## Biaxial strain in the (010) plane as a control on the density of W3MoS8 (Imm2)

We want the density of W3MoS8 (Imm2) at 7.54 g/cm³, within 0.02 g/cm³. Calculations with GFN1-xTB in tblite 0.8.0 tell us which biaxial strain in the (010) plane achieves this. We treat the settings as a discrete list: -2, -1, 0, +1 and +2 %. A run at any value outside this list is not possible.

We begin at +1 %, which gives 7.17 g/cm³. The last value is too low, and stretching a crystal usually lowers its density. So we step to 0 %, where the calculation returns 7.29 g/cm³.

We fit a straight line to the last two runs and read off about -2.1 %. The run at -2 %, nearest to that, gives 7.54 g/cm³. With this value inside the tolerance, the search is complete after three runs.

For reference, the table sets out all the runs so far, from first to last.

<table>
<tr><th>strain (%)</th><th>density (g/cm³)</th></tr>
<tr><td>1</td><td>7.17</td></tr>
<tr><td>0</td><td>7.29</td></tr>
<tr><td>-2</td><td>7.54</td></tr>
</table>